### Search over biaxial strain in the (001) plane for a chosen density of SrO (rock salt)

Which biaxial strain in the (001) plane gives SrO (rock salt) a density of 5.050 g/cm³, within 0.010 g/cm³? Each run is a PBE calculation in GPAW 26.7.0. The available settings are -3, -2, -1 and 0 %, and no runs can be made at other values.

First run at 0 %: 4.880 g/cm³. Current value: too low. It is known that stretching a crystal usually lowers its density. This points to -2 % as the next setting, and it gives 5.019 g/cm³. Not far enough yet. -3 %, further on, yields 5.089 g/cm³. No setting meets the tolerance. The target of 5.050 g/cm³ lies between the results for -3 % and -2 %, two neighbouring settings, but neither is close enough. The closer one is -2 %, at 5.019 g/cm³. A straight line between the two results reaches 5.050 g/cm³ at about -2.4 %.